GaRu2Bi (P2_1): volume per atom against strain along [100] under uniaxial stress

At which strain along [100] under uniaxial stress does GaRu2Bi (P2_1) have a volume per atom of 16.849 Å³, within 0.007 Å³? To be answered by r2SCAN calculations in VASP. Runs are available only at -1.5, -0.75, 0, +0.75 and +1.5 %.

The first calculation, at -0.75 %, gives 16.747 Å³. Because stretching a crystal usually gives it more volume, a value that is too low calls for a step toward +0.75 %. Run at +0.75 %: 16.815 Å³. Estimate by straight line: +1.50 %. Next run at +1.5 %: 16.853 Å³. This is within the tolerance around the target of 16.849 Å³, so the search ends here after three runs.

Run list, in order of execution:

\begin{tabular}{lr}
\hline
strain (\%) & volume per atom (Å³) \\
\hline
-0.75 & 16.747 \\
0.75 & 16.815 \\
1.5 & 16.853 \\
\hline
\end{tabular}